Tuning the lattice parameter a of IrSn2 (fluorite) by pressure

We search for the pressure that brings the lattice parameter a of IrSn2 (fluorite) to 6.421 Å ± 0.004 Å, using PBE in SIESTA 5.4.2. No settings other than 0, 1, 2 and 4 GPa can be run.

A first calculation at 0 GPa returns 6.458 Å. Because pressure usually shortens the lattice parameters, a value that is too high points to 2 GPa as the next setting. That run gives 6.421 Å. That matches the target of 6.421 Å within the tolerance, and the search stops here.